Which of these 12 crystals of space group Imm2 that contain tellurium has a bulk modulus of 43.2 GPa, within 0.6 GPa? I calculated the bulk modulus with MACE-MPA-0 in MACE, one candidate at a time. Earlier calculations already give the volume per atom for all candidates. Here they are:

```
candidate,volume per atom (Å³)
MnZn2Te3,30.8
ZnCdHgTe3,34.4
Zn3TeSeS,24.4
Mg2Hg3Te5,36.1
Mg3Te2Se,31.6
MgZn2TeS2,24.3
MgCd4Te5,36.4
ZnCd4Te5,35.3
Zn2CoTe3,28.2
Zn2CdHg2Te5,33.9
Zn2CrTe3,30.6
Cd5TeSeS3,28.9
```

In earlier results for crystals of space group Imm2 that contain tellurium, the bulk modulus is mostly lower when the volume per atom is larger. This trend guides the choice.

1. First candidate: MgCd4Te5, with 32.9 GPa.
2. Since the result is below the target, I picked Zn2CoTe3, with a smaller volume per atom of 28.2 Å³. Its result is 43.2 GPa.

This is the crystal I was looking for, so the search ends here.